Target: a band gap of 0.39 eV for AlIn3As3P (Pm), within 0.02 eV. The setting to vary is the pressure. All runs use PBE in CP2K. Only 1.5, 3, 4.5 and 6 GPa can be used. Other settings are not available for runs.

A first calculation at 6 GPa gives 0.60 eV. The first run used the setting at one end of the range. Its value was too high. Only settings on one side remain. The next run uses 4.5 GPa. It gives 0.50 eV. The last two runs define a straight line. It meets the target near 2.8 GPa. The run is made at 3 GPa, the nearest setting, and gives 0.38 eV. That is close enough to 0.39 eV. No further runs are needed.

Below is the full list of runs. The rows follow the order of the calculations.

```
pressure (GPa)  band gap (eV)
6                        0.60
4.5                      0.50
3                        0.38
```